I wanted to find the biaxial strain in the (001) plane at which the mean nearest-neighbour distance of ReO3 (ReO3 type) reaches 1.857 Å, within 0.002 Å, using PBEsol calculations in the unnamed plane-wave code. Calculations can be carried out at -2.4, -1.2, 0, +1.2 and +2.4 % and at no other setting.

Starting point: 0 %, result 1.873 Å. The value so far is too high. Since stretching a crystal usually moves its atoms apart, I moved to -1.2 %, which gave 1.857 Å. The result lies within the tolerance of the target, so no further runs are needed.